### Screening crystals of space group R-3m by band gap

This section describes a search over 10 crystals of space group R-3m. The target is a band gap of 3.12 eV, with a tolerance of 0.20 eV, and each band gap is computed with HSE06@PBE in GPAW, one candidate at a time. The crystal structures had been relaxed with PBE+D3(BJ) before these calculations. For every candidate we already know the mean atomic mass, as listed below.

| candidate | mean atomic mass (u) |
|---|---|
| CdPtBr6 | 98.4 |
| Y2Se3 | 82.9 |
| MgCl2 | 31.7 |
| ZnCl2 | 45.4 |
| Sb2S3 | 67.9 |
| CdPtCl6 | 65.0 |
| MgF2 | 20.8 |
| MgI2 | 92.7 |
| MgBr2 | 61.4 |
| LiICl2 | 51.2 |

In crystals of space group R-3m, as earlier results show, the band gap mostly decreases as the mean atomic mass becomes higher. This served as our guide in the search.

The first candidate is ZnCl2, and its band gap comes out as 5.66 eV.

The result is above the target. We therefore pick CdPtCl6, whose mean atomic mass is higher at 65.0 u, and obtain 3.06 eV.

This is within the tolerance of the target value, so this crystal is the one we wanted and no further candidates need to be checked.